**Search of crystals that contain niobium for a crystal of given shear modulus**

This brief looks among 10 crystals that contain niobium for one with a shear modulus of 93.6 GPa, with a tolerance of 4.0 GPa. Runs use PET-OMAD-S in UPET, one candidate at a time. Known formation energies from earlier calculations, one per candidate:

| candidate | structure | formation energy (eV/atom) |
|---|---|---|
| Nb3V3GaGe | R3 | -0.2434 |
| Ta2NbW3 | Cmmm | -0.0388 |
| Hf2TaNbC4 | Imm2 | -0.8695 |
| NbPt | Pmma | -0.6542 |
| Zr2Ti4NbN7 | R-3m | -1.8256 |
| NbGe2 | I4/mmm | -0.3638 |
| TaNbN2 | Pmc2_1 | -0.9143 |
| Nb3CN2 | C2/m | -1.0197 |
| Ta3NbC4 | P4/mmm | -0.6763 |
| HfTaNb4N6 | Amm2 | -1.4201 |

Among crystals that contain niobium, a higher formation energy has mostly gone with a lower shear modulus in earlier results. This guides which candidate I try next.

The first candidate is Hf2TaNbC4, and its shear modulus comes out as 163.6 GPa. That is too high, so I turn to a crystal with a higher formation energy: Ta2NbW3, at -0.0388 eV/atom. It gives 66.0 GPa. The linear estimate from the last two runs is a formation energy near -0.2737 eV/atom. The closest remaining candidate is Nb3V3GaGe, at -0.2434 eV/atom. It gives 56.3 GPa. For Nb3V3GaGe, the value went the wrong way, which shows that the formation energy is only part of the picture. Since the value falls short, I move to a lower formation energy and choose Ta3NbC4 (-0.6763 eV/atom). The result is 150.4 GPa. From a straight line through the two latest results, the target lies near a formation energy of -0.4150 eV/atom. NbGe2, with -0.3638 eV/atom, is closest and gives 94.7 GPa. This crystal meets the target, which ends the search after five runs.